## Which of the crystals of space group Im-3m has the wanted density

Here the question is which of 12 crystals of space group Im-3m gives a density of 4.208 g/cm³. A deviation of 0.200 g/cm³ is allowed. The density is calculated candidate by candidate, using PBE in VASP. For each candidate, the mean atomic mass is known in advance. It is shown below.

```
candidate  mean atomic mass (u)
Sn3H                       89.3
Hf3B5                      73.7
Ti4H                       38.5
Be6S                       12.3
Bi                        209.0
Y4Be                       72.9
Ho4Ti                     141.5
Si4Cl                      29.6
Sc4Mo                      55.2
Ge3S                       62.5
Y3ScRu4                    89.5
Si4C                       24.9
```

For crystals of space group Im-3m, earlier results link two properties. When the mean atomic mass is higher, the density is mostly higher. The search follows this trend.

Start with Sc4Mo. The calculation gives 3.554 g/cm³. That is too low. So the next crystal should have a higher mean atomic mass. The choice is Y4Be, with a mean atomic mass of 72.9 u. It gives 4.102 g/cm³. The value lies within the tolerance. The crystal we wanted has been found.